**Biaxial strain in the (001) plane and the density of AlInP2 (P-4m2)**

This section asks one question. What biaxial strain in the (001) plane gives AlInP2 (P-4m2) a density of 3.587 g/cm³, within 0.004 g/cm³? Runs with PBE in GPAW settle it. The calculations can be done at -0.8, 0, +0.8 and +1.6 % only.

The first run, at +1.6 %, gives 3.561 g/cm³. A value that is too low calls for a change of setting. Since stretching a crystal usually lowers its density, the change went toward 0 %. This gave 3.614 g/cm³. By a linear estimate from the last two runs, the target lies near +0.82 %. The closest setting is +0.8 %. Its result is 3.587 g/cm³. The result lies within the tolerance. No further runs are needed.